### Screening crystals of space group Fm-3m by longitudinal speed of sound

Which of 13 crystals of space group Fm-3m has a longitudinal speed of sound of 5.1 km/s, within 0.1 km/s? We calculate the longitudinal speed of sound for one candidate at a time, using PBEsol in the unnamed code. For every candidate, the volume per atom is already known from earlier calculations. Here they are.

```
candidate,volume per atom (Å³)
Ca2SiGeO6,9.749
Ba2GaOsO6,12.614
Ba2TiPbO6,13.945
TiPd7,14.537
Ca6SiBiN2,22.001
Ca2GaOsO6,11.429
BaSrTi2O6,12.161
KBaTi2O6,12.271
LiPt7,14.555
Sr2ZrPdO6,12.815
HfZn3,15.459
Sr2ScRuO6,12.509
AlAg7,16.472
```

Earlier results for crystals of space group Fm-3m show that those with a larger volume per atom mostly have a lower longitudinal speed of sound. We use this to guide the choice. The first candidate is AlAg7, which gives 4.2 km/s. We are below the target, so the next crystal should have a smaller volume per atom. LiPt7 fits, with 14.555 Å³, and gives 4.4 km/s. The result falls short of the target. So we look for a smaller volume per atom and take Sr2ZrPdO6, with 12.815 Å³. Its result is 7.0 km/s. The last two results define a straight line. It reaches the target at a volume per atom of roughly 14.087 Å³, so we take Ba2TiPbO6, with 13.945 Å³. The result is 5.9 km/s. Drawing a straight line through the last two results, we expect the target near a volume per atom of 14.767 Å³. The closest remaining candidate is TiPd7 at 14.537 Å³, and it gives 5.2 km/s. That value is near enough to the target, and we stop here with this crystal.